**Reaching a chosen minimum direct gap in ZrTiO4 (I-4m2) by adjusting biaxial strain in the (001) plane**

We want to find the biaxial strain in the (001) plane at which ZrTiO4 (I-4m2) attains a minimum direct gap of 2.384 eV, to within 0.010 eV. This is done with a series of calculations using PBEsol in FLEUR MaX-R8.1. It should be kept in mind that the geometries come from a prior relaxation with PBE. Runs can be made at -1.6, -0.8, 0, +0.8 and +1.6 %, but not at values in between or beyond these.

The search opens with a run at -0.8 %, and the result is 2.516 eV. The value so far lies above the target. Since one run cannot show the direction to go, we try +0.8 % next and obtain 2.418 eV. If the last two results are joined by a straight line, the target falls at about +1.36 %. The closest setting on offer is +1.6 %, which gives 2.382 eV. The result is close enough to the target value of 2.384 eV to fall within the tolerance, and the search is complete after three runs.